# Strain along [100] under uniaxial stress as a control on the volume per atom of Ga3InSbP3 (Pmm2)

We ask at which strain along [100] under uniaxial stress the volume per atom of Ga3InSbP3 (Pmm2) reaches 25.01 Å³, within 0.03 Å³, and answer this with calculations using optB88-vdW in SIESTA 5.4.2. Only the settings -2.4, -1.2, 0, +1.2 and +2.4 % enter the calculations, so the answer must come from among them.

A first run at +1.2 % returns 24.84 Å³. The search now has a value that is too low. Because stretching a crystal usually gives it more volume, it turns to +2.4 %, and this run produces 25.00 Å³. The value now falls within the tolerance, which ends the search after two runs.